# Identification of a crystal with a target ionisation energy among films that contain sulfur

For a set of 11 films that contain sulfur, a candidate with an ionisation energy of 5.178 eV, within 0.070 eV, was sought. The calculations were performed with CP2K and rev-vdW-DF2, one candidate at a time. All calculations were performed on geometries previously relaxed with PBE. The following table lists the candidates together with their band gap, taken from earlier calculations.

```
candidate        crystal structure                    film  band gap (eV)
Na3AsS4(001)               P-42_1c                  14.4 Å            1.6
TaAgS3(110)                   Cmcm                   6.6 Å            0.4
ZrHfSO3(010)                     –  10 Å, S at the surface            2.3
Ge3TeSeS(010)                   Cm                   6.0 Å            0.6
Cd3TeS2(11-20)               P-3m1                   8.0 Å            0.3
ZnHgS2(11-20)                 P3m1                   6.0 Å            1.7
TlBiSeS(100)                  C2/m                   7.5 Å            0.9
ScInS3(10-10)             P6_3/mmc                   3.6 Å            0.6
AgGaS2(110)                  I-42d                   6.1 Å            1.8
ReMoTe2S2(110)                Imm2                  10.2 Å            0.2
Zn3Cd2S5(11-20)                R3m                   4.0 Å            2.4
```

For films that contain sulfur, earlier results indicate that the ionisation energy is mostly higher when the band gap is larger. This relation was applied in selecting the candidates. A value of 6.147 eV was obtained for the first candidate, ZnHgS2(11-20). This result is too high, so a crystal with a smaller band gap was chosen next: Ge3TeSeS(010), whose band gap is 0.6 eV. It gave 5.183 eV. This crystal is therefore the one that was sought, and the search was ended.